# Minimum direct gap as a selection criterion for films that contain carbon

Among 9 films that contain carbon we look for a crystal whose minimum direct gap is 3.202 eV to within 0.090 eV. Each candidate is calculated separately with PBEsol, using Quantum ESPRESSO 7.5. The mean nearest-neighbour distance of each candidate is known from earlier calculations and is listed below.

| candidate | crystal structure | film | mean nearest-neighbour distance (Å) |
|---|---|---|---|
| In2CS(11-20) | R3m | 5.7 Å | 2.2316 |
| Al2CO(11-20) | P-6m2 | 6.9 Å | 1.9255 |
| MgC2(001) | I4/mmm | 14.1 Å | 1.5714 |
| Hf4P4C(100) | I4/mmm | 9.1 Å | 2.3873 |
| CdCN2(110) | I-42d | 3.4 Å | 1.4362 |
| CaC2(110) | I4/mmm | 8.1 Å | 1.6881 |
| TiSiC2(11-20) | P6_3mc | 4.8 Å | 1.8631 |
| GePb2C(11-20) | R3m | 4.0 Å | 2.3296 |
| VInC2(10-10) | P6_3mc | 5.9 Å | 1.9684 |

For films that contain carbon, earlier results suggest that a larger mean nearest-neighbour distance usually comes with a smaller minimum direct gap, so the choice follows that trend.

For VInC2(10-10), chosen first, the result is 0.535 eV. The last value is too low. Choosing a smaller mean nearest-neighbour distance leads to CdCN2(110), with a mean nearest-neighbour distance of 1.4362 Å, which gives 3.166 eV. The search ends here after two runs: this crystal meets the target.